The task was to find, among 13 crystals that contain nitrogen, one whose minimum direct gap was 1.891 eV within 0.100 eV. Candidates were calculated one at a time with HSE06@PBE in GPAW 26.7.0. The geometries used here came from an earlier relaxation with PBEsol.

The mean atomic mass was already known for each candidate and is listed below.

```
candidate  structure  mean atomic mass (u)
YAlGa2N4        P3m1                    39
Al3InN4       P6_3mc                    31
YAlIn2N4        P3m1                    50
CaLiN           Pnma                    20
YGa2BN4           Pm                    37
GeSn5N8        F-43m                    56
MgZrN2          Ima2                    36
Al2GaN3       I4/mmm                    28
GaN             R-3m                    42
AlGa2N3         Imm2                    35
Zr3Sn3N8        R-3m                    53
RbN3          P4/mmm                    32
Zn2SiGeN4       P2_1                    36
```

Earlier results for crystals that contain nitrogen showed that those with a higher mean atomic mass mostly had a smaller minimum direct gap, and this guided the choice.

For the first candidate, AlGa2N3, the minimum direct gap came out as 3.779 eV.

Too high: the next choice was YAlIn2N4, whose mean atomic mass was higher at 50 u. The result was 1.780 eV.

The value fell short of the target, so we moved to a lower mean atomic mass and took GaN (42 u), which gave 1.909 eV.

This was the crystal being looked for, and the search ended there.